At which pressure does the volume per atom of Mg2ZnO3 (Pmmm) come to 9.173 Å³, within 0.010 Å³? We settle this by calculations with rigid-ion Morse in LAMMPS. Calculations are available only at the following settings: 0, 1.5, 3, 4.5 and 6 GPa.

Starting at 0 GPa, the result is 9.368 Å³. The value so far is too high. Since pressure lowers the volume per atom, the next setting to try is 1.5 GPa, which gives 9.290 Å³.

Since the last step helped but fell short, we take a further step to 3 GPa, which gives 9.215 Å³. Drawing a straight line through the two most recent results, the target lies at roughly 3.8 GPa. At the nearest setting, 4.5 GPa, the result is 9.144 Å³. The search ends without a match. The target of 9.173 Å³ lies between the results for 3 GPa and 4.5 GPa, two neighbouring settings, yet neither is close enough. Of the two, 4.5 GPa comes nearest, with 9.144 Å³. Interpolating linearly between them places the target at roughly 3.9 GPa.

Each run mentioned above appears in the table that follows, listed in the sequence in which it was made.

| pressure (GPa) | volume per atom (Å³) |
|---|---|
| 0 | 9.368 |
| 1.5 | 9.290 |
| 3 | 9.215 |
| 4.5 | 9.144 |